For ZrTiSi2 (Pmn2_1), we seek the strain along [100] under uniaxial stress at which the transverse strain equals 0.45 % within 0.09 %, using PET-OMat-S calculations in UPET. For reference, the available settings are -3, -1.5, +1.5 and +3 %, and no others.

A first run is made at +3 %. The result is −0.84 %. A value that is too low calls for a change of setting, and a crystal that is stretched in one direction usually shrinks across it. The next choice is +1.5 %, with a result of −0.47 %. The value moved toward the target but did not reach it. Going further, to −1.5 %, gives 0.50 %. The result meets the target within the tolerance, which ends the search after three runs. By interpolation, the value would equal 0.45 % at about −1.35 %.